### Crystals of four elements and the search for a wanted Debye temperature

We look among 13 crystals of four elements for one whose Debye temperature equals 515 K to within 20 K. Each candidate in turn receives a SevenNet-0 calculation in SevenNet 0.13.0.

The table below lists the volume per atom for every candidate, taken from earlier calculations.

| candidate | structure | volume per atom (Å³) |
|---|---|---|
| KNaGa2O4 | P-1 | 11.8 |
| La2YCu3O6 | C2/m | 17.4 |
| NaLiTa2O6 | Cmmm | 11.9 |
| Sn4TeSeS2 | P2/m | 27.6 |
| ZrInCN | P4/mmm | 12.9 |
| Sc2FeBiO6 | R3 | 12.7 |
| Sc2GaInO6 | R32 | 11.8 |
| Al4BSbAs4 | Imm2 | 22.3 |
| K2TiWO6 | P4/mmm | 12.6 |
| CuAgPdSn | Pm | 16.7 |
| SiGe4SnN8 | R3m | 10.5 |
| GaIn3As2P2 | Fmm2 | 26.3 |
| ZrMoCN | R3m | 11.2 |

The choice of the next candidate follows a trend seen in earlier results for crystals of four elements: a larger volume per atom mostly comes with a lower Debye temperature.

For CuAgPdSn, our first candidate, the calculation yields 175 K. Since the result falls short of the target, the next candidate has a smaller volume per atom. We take SiGe4SnN8 (10.5 Å³) and find 655 K. Drawing a straight line through the two latest results, we expect the target at a volume per atom of roughly 12.3 Å³. K2TiWO6, with 12.6 Å³, lies nearest among the rest. It yields 621 K. We are above the target and move to ZrInCN, whose volume per atom of 12.9 Å³ is larger. This gives 522 K. This is the crystal the search looks for, and the search ends after four runs.